The question here is at which pressure the lattice parameter c of Si5Sn7 (P3m1) reaches 21.47 Å, within 0.01 Å. We answer it with calculations using PET-OMAD-S in UPET. Calculations are available only at the following settings: 0, 0.5, 1 and 1.5 GPa.

We start at 0 GPa, which gives 21.61 Å.

At this point the result is too high. It is known that pressure usually shortens the lattice parameters. The search therefore continues with 1 GPa, and the value becomes 21.51 Å.

A straight line through the two latest points meets the target at roughly 1.40 GPa, so the next run is at the nearest available setting, 1.5 GPa. It yields 21.47 Å.

At 1.5 GPa we get 21.47 Å, which is close enough to 21.47 Å. The search is finished after three runs.